Finding a target longitudinal speed of sound within crystals of 5 elements

One candidate at a time, PET-MAD-S 1.6 calculations in UPET give the longitudinal speed of sound of 10 crystals of 5 elements until one reaches 3.528 km/s, within 0.200 km/s.

For all candidates, the mean atomic mass is available beforehand:

\begin{tabular}{lr}
\hline
candidate & mean atomic mass (u) \\
\hline
Zn3Be2Te3SeS (Pm) & 70.8 \\
ZnHg3TeSe2S (Pm) & 123.1 \\
HfTiWMoSi4 (Pmm2) & 77.3 \\
Al2Ga3InAsN5 (P3) & 43.6 \\
Ag3TeC3S2N3 (Cm) & 49.4 \\
Zn3Cd3Te4SeS (P1) & 96.2 \\
Al2Ga3In2BP8 (Pm) & 47.0 \\
Al2In2Sb2AsP (Pm) & 79.1 \\
YSc4Al2InN8 (Cm) & 34.3 \\
Na4Ag4Te2SeS (I4mm) & 74.1 \\
\hline
\end{tabular}

For crystals of 5 elements, a higher mean atomic mass has mostly come with a lower longitudinal speed of sound in earlier results, and the choice uses this. First up: HfTiWMoSi4. Result: 5.395 km/s. Above target, so Zn3Cd3Te4SeS is chosen for its higher mean atomic mass of 96.2 u. It yields 3.572 km/s. The search ends with Zn3Cd3Te4SeS, at 3.572 km/s, after two runs.